This section determines the strain along a shortest lattice vector under uniaxial stress at which GeSnO2 (single layer) attains a minimum direct gap of 4.16 eV, within 0.01 eV, using HSEsol calculations carried out in VASP. For the structures themselves, a prior relaxation with PBE was used. Calculations are available at -1.2, 0, +1.2 and +2.4 % and at no other settings.

We begin at 0 %, where the calculation yields 4.09 eV. Because one result cannot indicate the direction, and this one lies below the target, a second point at +1.2 % is calculated. It comes out at 4.05 eV. Fitting a straight line to the last two runs gives an estimate of about -2.1 % for the target. With -1.2 % as the nearest available setting, the result is 4.16 eV. The target of 4.16 eV is thereby met within the tolerance, after three runs in all.